The task is to pick from 13 crystals of space group R-3m that contain palladium one whose Fermi velocity is 4.994 ×10⁵ m/s, to within 0.100 ×10⁵ m/s. I run r2SCAN calculations in VASP for one candidate after another. Known in advance is the mean atomic mass of each candidate, as follows.

| candidate | mean atomic mass (u) |
|---|---|
| PdPt | 150.8 |
| NiPd | 82.6 |
| PdRu | 103.7 |
| MgPdO2 | 40.7 |
| Pd | 106.4 |
| PdIr | 149.3 |
| MnPdO2 | 48.3 |
| NiPdO2 | 49.3 |
| TiPd | 77.1 |
| TaPd | 143.7 |
| CuPdO2 | 50.5 |
| ZnPdO2 | 50.9 |
| FePd | 81.1 |

In earlier results for crystals of space group R-3m that contain palladium, the Fermi velocity is mostly higher when the mean atomic mass is higher. This tells me which candidate to try.

1. I start with ZnPdO2, whose Fermi velocity comes out as 3.814 ×10⁵ m/s.
2. To bring the value up I need a higher mean atomic mass, so I calculate PdRu (103.7 u) and find 4.046 ×10⁵ m/s.
3. The value is too low, so the next candidate is TaPd, with a higher mean atomic mass of 143.7 u. It yields 4.896 ×10⁵ m/s.

That matches the target of 4.994 ×10⁵ m/s within the tolerance, so I stop here.